Which of the crystals that contain germanium has the wanted mean nearest-neighbour distance

Which of 9 crystals that contain germanium has a mean nearest-neighbour distance of 2.54 Å, within 0.02 Å? We calculated the mean nearest-neighbour distance one candidate at a time with PBEsol in VASP 6.6.1.

For each candidate the mean atomic mass was known beforehand, as the table shows.

| candidate | mean atomic mass (u) |
|---|---|
| Nb3Ge (Cu3Au type) | 87.8 |
| SiGe4Sn (C2) | 72.9 |
| Si4Ge (R3m) | 37.0 |
| W2Si3Ge (P2/m) | 87.4 |
| ZnCu2GeS4 (Pmn2_1) | 49.2 |
| Si2Ge9Sn (P3m1) | 69.0 |
| BaGeCO (P3m1) | 59.5 |
| PrFe2Ge2 (I4/mmm) | 79.6 |
| BaZrGe2O7 (Imma) | 44.2 |

In earlier results for crystals that contain germanium, the mean nearest-neighbour distance was mostly larger where the mean atomic mass was higher. The search uses this as a guide.

We started with ZnCu2GeS4, which gives 2.26 Å.

Too low, so a higher mean atomic mass was needed next. Si2Ge9Sn, with a mean atomic mass of 69.0 u, yields 2.45 Å.

A straight line through the last two results puts the target at a mean atomic mass of about 78.4 u. Of the remaining candidates, PrFe2Ge2 (79.6 u) comes nearest, and it gives 2.48 Å.

The result is under the target, so the next choice was W2Si3Ge, with its higher mean atomic mass of 87.4 u. It gives 2.59 Å.

Taken together, the results so far and the rule guiding the search place the wanted crystal at a mean atomic mass between 79.6 u and 87.4 u, but none of the remaining untried candidates falls in that range. The closest result was that of W2Si3Ge, at 2.59 Å, so the search ends here after four runs without a match.